## The minimum direct gap of crystals that contain carbon: looking for a match

The task is to find, among 9 crystals that contain carbon, one whose minimum direct gap equals 1.542 eV to within 0.100 eV. Candidates are calculated one after another with vdW-DF-C09, using SIESTA.

Previous calculations have established the formation energy of all the candidates, which are summarised in the table below.

\begin{tabular}{lrr}
\hline
candidate & structure & formation energy (eV/atom) \\
\hline
NaCNO & R3m & -1.09 \\
SiC & R3m & -0.26 \\
TiSi4C5 & I-4m2 & -0.17 \\
SiC & P6\_3mc & -0.26 \\
Si2CO6 & C2 & -2.20 \\
Si4GeC5 & I-4m2 & -0.11 \\
SiC & wurtzite & -0.25 \\
Si4SnC5 & I-4m2 & 0.04 \\
Hf2CN4 & P-3m1 & -1.43 \\
\hline
\end{tabular}

Previous results for crystals that contain carbon reveal that the formation energy and the minimum direct gap tend to move in opposite directions, those with a higher formation energy mostly having a smaller minimum direct gap. This helps to narrow the search. Calculated first, SiC (wurtzite) has a minimum direct gap of 3.877 eV. The result exceeds the target, and the search turns to a higher formation energy. The choice is Si4SnC5, at 0.04 eV/atom, which yields 1.167 eV. Linear estimation gives a formation energy of about 0.00 eV/atom for the target. Among the candidates left, Si4GeC5 lies nearest at -0.11 eV/atom, and its result is 1.516 eV. This is the crystal the search was meant to find, and it took three runs to reach it.